Matching a target surface energy within a set of films with (11-20) faces

Which of 9 films with (11-20) faces has a surface energy of 1.0 J/m², within 0.1 J/m²? We calculate the surface energy with LDA in Quantum ESPRESSO 7.5, one candidate after another. Earlier calculations give the mean nearest-neighbour distance of each candidate, as the following table lists.

```
candidate         crystal structure   film  mean nearest-neighbour distance (Å)
TiWCN(11-20)                   P3m1  8.6 Å                                 2.06
Nb2N(11-20)                   P-31m  7.8 Å                                 2.08
Hg3TeS2(11-20)                 P3m1  4.3 Å                                 2.49
Ti2CN(11-20)                   R-3m  6.0 Å                                 1.99
RbLaF4(11-20)                  R-3m  6.2 Å                                 2.35
CdHgSeS(11-20)                 P3m1  6.3 Å                                 2.49
Y2Ni2SiTe(11-20)                R3m  4.3 Å                                 2.40
TiMoN2(11-20)                 P-6m2  5.7 Å                                 1.99
ZnSiAsP(11-20)                  R3m  3.8 Å                                 2.21
```

The choice follows a trend from earlier results for films with (11-20) faces: where the mean nearest-neighbour distance is larger, the surface energy is mostly lower. For the first candidate, Hg3TeS2(11-20), the calculation yields 0.2 J/m². Since the result is too low, the next candidate has a smaller mean nearest-neighbour distance. We choose RbLaF4(11-20) (2.35 Å) and obtain 0.5 J/m². A straight line through the last two results puts the target at a mean nearest-neighbour distance of about 2.12 Å. Of the remaining candidates, Nb2N(11-20) comes closest, with 2.08 Å, and gives 3.4 J/m². To bring the result down, we take a crystal with a larger mean nearest-neighbour distance, namely ZnSiAsP(11-20) at 2.21 Å. Its result is 0.7 J/m². After four runs, the search ends without a match. The results so far and the rule that guides the search place the wanted crystal at a mean nearest-neighbour distance between 2.08 Å and 2.21 Å, yet none of the untried candidates falls in this range. The closest result is that of ZnSiAsP(11-20), at 0.7 J/m².